We want the share of Se replaced by Te that brings the density of PdPt3Se8 (R-3) to 9.87 g/cm³, with a tolerance of 0.02 g/cm³. To find it, we run calculations with PBEsol in VASP at several settings. Only the settings 0, 37.5, 62.5, 87.5 and 100 % are open to us, so we work with these.

As a starting point we take 87.5 %, which gives 9.93 g/cm³. We are above the target and need a second point to find the direction. At 100 %, the result is 9.97 g/cm³. Using a linear estimate through the last two points gives about 69 %. The nearest setting is 62.5 %, and there the value is 9.83 g/cm³. Neither 62.5 % nor 87.5 % gives a result within the tolerance, although the target of 9.87 g/cm³ lies between them and they are neighbouring settings. The nearer one is 62.5 %, at 9.83 g/cm³. If we join the two results with a straight line, the target is reached at about 72 %.